Among 9 crystals of space group P2/m, a crystal with a Young's modulus of 314.4 GPa within 9.0 GPa is sought. The candidates are calculated one after another with PET-OMat-S in UPET.

As a starting point, the mean nearest-neighbour distance of each candidate, as determined in earlier calculations, is shown below.

| candidate | mean nearest-neighbour distance (Å) |
|---|---|
| Al3CoNi2 | 2.476 |
| Y2Fe3Ru3Si4 | 2.485 |
| FeRuSb4 | 2.583 |
| TiTaAg2 | 2.845 |
| WMo3 | 2.740 |
| Ba2Mg3Zr2Co2 | 2.830 |
| Zr2HfTiN4 | 2.219 |
| Fe7Co5Ni2 | 2.445 |
| Sc7GaN8 | 2.230 |

Among crystals of space group P2/m, a larger mean nearest-neighbour distance has been found in earlier results to go mostly with a lower Young's modulus, and the selection was guided accordingly. A value of 93.9 GPa is found for the first candidate, TiTaAg2. This result is too low, so a crystal with a smaller mean nearest-neighbour distance is taken next: Fe7Co5Ni2, with a mean nearest-neighbour distance of 2.445 Å. It gives 133.1 GPa. To raise the result, a crystal with a smaller mean nearest-neighbour distance is selected: Zr2HfTiN4 (2.219 Å). Its calculation yields 342.5 GPa. A straight-line estimate through the latest two results gives a mean nearest-neighbour distance of about 2.249 Å. Of the candidates not yet calculated, Sc7GaN8 lies nearest, at 2.230 Å, and yields 322.6 GPa. The target of 314.4 GPa is reached within the tolerance, and the search was completed after four runs with this crystal.